## Finding the share of Ir replaced by Co at which Ir (fcc) reaches a target volume per atom

The question addressed here is the share of Ir replaced by Co needed for the volume per atom of Ir (fcc) to reach 11.9 Å³ within 0.2 Å³. It is answered by PBE calculations run in VASP. Calculations are available only at 0, 50, 75 and 100 %.

The search starts at 0 %, where the result is 14.5 Å³. A value that is too high at the extreme setting of the range leaves only one direction open. The search continued with 50 % and obtained 12.6 Å³. A straight line through the last two runs reaches the target at about 68 %. The nearest available setting is 75 %, which gives 11.9 Å³. This lies within the tolerance, and the search ends after three runs.

The following table summarises every run discussed above, listed in the order of execution.

| share replaced (%) | volume per atom (Å³) |
|---|---|
| 0 | 14.5 |
| 50 | 12.6 |
| 75 | 11.9 |